## Matching a wanted Debye temperature within a set of crystals that contain zinc

This brief records a search among 13 crystals that contain zinc for a Debye temperature of 510.2 K (tolerance 8.0 K). Each candidate is calculated in turn with VASP 6.6.1 at the PBEsol level.

Values of the volume per atom, known from earlier calculations, are listed for all candidates below.

| candidate | volume per atom (Å³) |
|---|---|
| MgZnTe2O8 (P2) | 11.15 |
| ZnS (zinc blende) | 19.24 |
| MgZnCdO3 (Cm) | 13.19 |
| NaZnP (P4/nmm) | 18.33 |
| ZnIn2Se2S2 (Cmm2) | 24.97 |
| Mg3Zn3TeSe5 (P31m) | 25.21 |
| Mg2ZnCdO4 (P-4m2) | 12.85 |
| ZnCu2SiS4 (I-4) | 17.59 |
| ZnAg3 (Cu3Au type) | 15.99 |
| ZnAgPt2 (Pmmm) | 14.91 |
| Mg2ZnCdTe4 (P3m1) | 32.22 |
| Zn3HgTe2Se2 (P3m1) | 26.71 |
| ZnHgSe2 (P6_3mc) | 25.59 |

Earlier results for crystals that contain zinc show that those with a larger volume per atom mostly have a lower Debye temperature. This relation guides the choice of the next candidate.

The first candidate is Mg2ZnCdO4, with a Debye temperature of 386.8 K.

The value lies below the target. Moving to a smaller volume per atom, the next choice is MgZnTe2O8 (volume per atom: 11.15 Å³), with the result 513.0 K.

The search concludes with MgZnTe2O8, which gives 513.0 K. In all, two runs were made.